### Screening crystals that contain titanium by formation energy

Among 15 crystals that contain titanium, the one with a formation energy of -3.42 eV/atom, within 0.10 eV/atom, is sought. The formation energy is calculated for one candidate at a time, with PBEsol in Quantum ESPRESSO.

The mean nearest-neighbour distance of each candidate is known from earlier calculations. The values are listed below.

| candidate | structure | mean nearest-neighbour distance (Å) |
|---|---|---|
| ZrHf2TiO8 | I-4 | 1.9753 |
| HfTiCrN3 | P3m1 | 2.1111 |
| TiTaMo | I4mm | 2.7095 |
| HfTi7Si7Ge | Pm | 2.4885 |
| TiMo3 | Pm-3n | 2.5658 |
| Zr2HfTiS2O6 | C2 | 2.0192 |
| TiAl2CoNi2 | Amm2 | 2.4167 |
| Ti3PO2 | P-3m1 | 2.1907 |
| Ti3MoCN | Imm2 | 2.0248 |
| YTi2AuO6 | Pmn2_1 | 1.9411 |
| Ba2SrTi3O9 | Cmmm | 2.1280 |
| Ti8C3N | C222 | 2.0699 |
| TiInRh2 | Heusler | 2.7054 |
| Hf2TiCN2 | P-3m1 | 2.2120 |
| NaLi3TiSe4 | P-43m | 2.4976 |

Among crystals that contain titanium, a larger mean nearest-neighbour distance has mostly been found together with a higher formation energy. The choice of candidates is guided by this.

The search begins with TiTaMo. It gives -0.08 eV/atom.

Too high a value is found. Next comes ZrHf2TiO8, whose mean nearest-neighbour distance is smaller, at 1.9753 Å. The result is -3.48 eV/atom.

The crystal sought has therefore been found.